The aim is to find, among 8 crystals that contain silver, a crystal whose band gap comes to 1.500 eV within 0.060 eV. The band gap of one candidate at a time is calculated with GFN1-xTB in tblite 0.8.0. The table below shows the volume per atom of every candidate, as known from earlier calculations.

| candidate | structure | volume per atom (Å³) |
|---|---|---|
| AgI | zinc blende | 36.0 |
| AgBr | CsCl type | 22.7 |
| CuAgCl2 | R3m | 23.7 |
| Cd2CuAg3I8 | C2 | 36.6 |
| Ag5Cl4F | I4/mmm | 21.9 |
| Ag2I3 | R-3c | 32.3 |
| CuAgHgI4 | P222 | 36.3 |
| Cu5AgI6 | Pm | 30.6 |

The choice of candidates followed a trend seen in earlier results for crystals that contain silver, where a larger volume per atom mostly comes with a larger band gap.

The first candidate is CuAgHgI4, which gives 2.944 eV.

Since the value lies above the target, the search moves to a smaller volume per atom and takes Cu5AgI6 (30.6 Å³), which yields 2.626 eV.

That result is too high, so the next candidate is a crystal with a smaller volume per atom: CuAgCl2, whose volume per atom is 23.7 Å³. It gives 1.702 eV.

A linear estimate from the last two results suggests a volume per atom of about 22.2 Å³. Among the crystals not yet calculated, Ag5Cl4F is the closest, at 21.9 Å³, and its result is 1.500 eV.

With this the search ended, since this crystal meets the target of 1.500 eV, after four runs in total.